At which strain along [010] under uniaxial stress does the volume per atom of Zr3HfO8 (Pmm2) reach 11.057 Å³, within 0.005 Å³? We answer this with PBEsol calculations in VASP. The workflow accepts only -1, 0, +1 and +2 % as settings, so the answer has to come from this list.

We start at 0 % and get 11.021 Å³.

With the value too low, we turn to +1 %, because stretching a crystal usually gives it more volume. This run gives 11.057 Å³.

That is close enough to the target of 11.057 Å³, and the search ends.